**Results of the band gap search over crystals of space group I-4**

Which of the 12 crystals of space group I-4 has a band gap of 1.06 eV, give or take 0.10 eV? I checked one candidate at a time with r2SCAN calculations in the unnamed plane-wave code.

Earlier calculations already give the volume per atom of every candidate, listed below.

| candidate | volume per atom (Å³) |
|---|---|
| Si4SnC5 | 11.279 |
| Al2CdSe4 | 26.065 |
| AlGaCu2Se4 | 21.716 |
| Mg4BeSe5 | 24.220 |
| BaSrZrTiO6 | 13.368 |
| Al2AgAuS4 | 21.015 |
| ZnAu2GeTe4 | 29.904 |
| GaAg2BTe4 | 27.454 |
| MnCuAgSnSe4 | 25.286 |
| Ga2CuAgSe4 | 23.316 |
| BaCaWPbO6 | 14.458 |
| MnCuAgSiTe4 | 28.890 |

Among crystals of space group I-4, a larger volume per atom has mostly gone with a smaller band gap in earlier results. That steered which candidate I picked next.

BaSrZrTiO6 came first and gave 2.93 eV. With the result too high, Ga2CuAgSe4 came next because of its larger volume per atom (23.316 Å³). It gave 0.57 eV. A straight line through the last two results puts the target at a volume per atom of about 21.251 Å³. Of the candidates left, Al2AgAuS4 comes nearest (21.015 Å³), and it gave 1.82 eV. Drawing a straight line through the last two points suggests a volume per atom of roughly 22.414 Å³. The closest remaining candidate is AlGaCu2Se4, at 21.716 Å³, which gave 0.98 eV. The target is met by AlGaCu2Se4, with 0.98 eV, and the search needed four runs.